**Screening crystals that contain indium for a target volume per atom**

Which of 10 crystals that contain indium reaches a volume per atom of 27.29 Å³, within 0.40 Å³? Candidates are calculated one after another with PBE+D3(BJ) in VASP.

The candidates, with their known mean atomic mass:

| candidate | mean atomic mass (u) |
|---|---|
| AlIn4SbAs2P2 (C2) | 82 |
| In4As3P (Cm) | 89 |
| GaInAsN (R3m) | 68 |
| GaIn3Se4 (P3m1) | 91 |
| In4TeSe2S (Pm) | 97 |
| InB5N6 (Amm2) | 21 |
| Ga3In9TeSe6S5 (P31m) | 84 |
| LiInBi4Sb4Te14 (P2/m) | 135 |
| InSe (P-6m2) | 97 |
| In2SeS (P-1) | 85 |

Among crystals that contain indium, a higher mean atomic mass has mostly gone with a larger volume per atom in earlier results. The search uses this to choose candidates.

The search starts with LiInBi4Sb4Te14: volume per atom is 31.40 Å³. The value is too high. In4TeSe2S, whose mean atomic mass is lower at 97 u, gives 30.29 Å³. The result is above target. Next is Ga3In9TeSe6S5, with a lower mean atomic mass of 84 u, giving 27.64 Å³. With this result inside the tolerance, this crystal is the answer. The search ends.